### Screening crystals of space group P-43m that contain selenium for a given maximum zone-centre phonon frequency without LO shift

Question: which of 9 crystals of space group P-43m that contain selenium reaches a maximum zone-centre phonon frequency without LO shift of 214.37 cm⁻¹, within 3.00 cm⁻¹? Candidates are taken one by one and calculated with MACE-MPA-0 in MACE. The table below gives the known mean atomic mass of each candidate.

| candidate | mean atomic mass (u) |
|---|---|
| NaHfCu3Se4 | 78.7 |
| Zn4TeSe3 | 78.3 |
| Rb4HfSe4 | 92.9 |
| Zr3HfSe8 | 90.3 |
| Zr3TiSe8 | 79.4 |
| Rb4ZrSe4 | 83.2 |
| Mg4TeSe3 | 57.7 |
| Cu4SeO | 58.2 |
| Rb4SeS4 | 61.0 |

The choice is guided by a trend seen earlier for crystals of space group P-43m that contain selenium. Those with a higher mean atomic mass mostly show a lower maximum zone-centre phonon frequency without LO shift.

We start with Rb4SeS4. Its maximum zone-centre phonon frequency without LO shift comes out as 298.68 cm⁻¹. The result is too high. We move to a crystal with a higher mean atomic mass, NaHfCu3Se4 (78.7 u), which gives 274.56 cm⁻¹. Since the value lies above the target, we take Rb4ZrSe4, whose mean atomic mass is higher at 83.2 u. Its result is 252.62 cm⁻¹. From the last two results, a straight line meets the target at a mean atomic mass of roughly 91.0 u. Among those left, Zr3HfSe8 is nearest with 90.3 u, and its result is 215.41 cm⁻¹. So this crystal meets the target 214.37 cm⁻¹, and no further candidates need to be checked.